Biaxial strain in the (010) plane and the volume per atom of CoNiSiGe (P2_1/m)

For CoNiSiGe (P2_1/m), the question was at which biaxial strain in the (010) plane its volume per atom would equal 12.980 Å³, within 0.009 Å³. It was answered with revPBE calculations run in SIESTA. The settings open to the runs were limited to -2, -1, 0, +1 and +2 %.

The search began at 0 %, which gave 12.947 Å³.

At this point the result was too low. It is known that stretching a crystal usually gives it more volume, so the search moved to +1 %. This gave 12.980 Å³. With 12.980 Å³ at +1 %, the target was met and the search stopped after two runs.